## Adjusting biaxial strain in the (001) plane to reach a target volume per atom in Sr3HfTi2O9 (Cmmm)

Calculations at the PBEsol level in VASP 6.6.1 are used here to find at which biaxial strain in the (001) plane the volume per atom of Sr3HfTi2O9 (Cmmm) equals 12.12 Å³, within 0.04 Å³. For now, the runs are limited to the settings -2, -1, 0, +1 and +2 %.

Starting at 0 %, the calculation gives 12.48 Å³.

Our value at this stage is too high, and stretching a crystal usually gives it more volume. The next setting is therefore -1 %, with a result of 12.30 Å³.

From the last two runs, a straight line puts the target at about -2.0 %. Closest to that is -2 %, with a result of 12.12 Å³.

With this result inside the tolerance, no further runs are needed.